### Tuning the electron affinity of AlN (wurtzite) by thickness of a film with (10-10) faces

The aim of this search is to find the thickness of a film with (10-10) faces at which the electron affinity of AlN (wurtzite) reaches 3.172 eV, within 0.010 eV. Each setting is checked by a calculation with PBEsol in Quantum ESPRESSO 7.5. No runs can be made between the listed settings, which are 5.4, 8.1, 10.8 and 13.5 Å.

At 10.8 Å, the starting point, the result is 3.037 eV. As the result is too low and the direction of change is not yet known, the workflow tries 8.1 Å next and obtains 3.127 eV.

The value approached the target but did not reach it, so the next run is made further along, at 5.4 Å, giving 3.171 eV. The value is close enough to the target, and the workflow ends the search at this point.